## Finding the share of Al replaced by Ga that gives Al4SbAs3 (P-43m) the density I want

The aim is to locate the share of Al replaced by Ga for which the density of Al4SbAs3 (P-43m) comes to 3.73 g/cm³ within 0.07 g/cm³, using PBE in VASP. Only 0, 25, 50, 75 and 100 % are available as settings for the runs.

A first calculation at 25 % comes out at 4.10 g/cm³. That is too high, and since a single run does not show which way to go, a second run was made at 50 %, giving 4.45 g/cm³. Since the value moved away from the target, 0 % on the opposite side comes next and gives 3.75 g/cm³. This is close enough to the target of 3.73 g/cm³, and the search ends after three runs.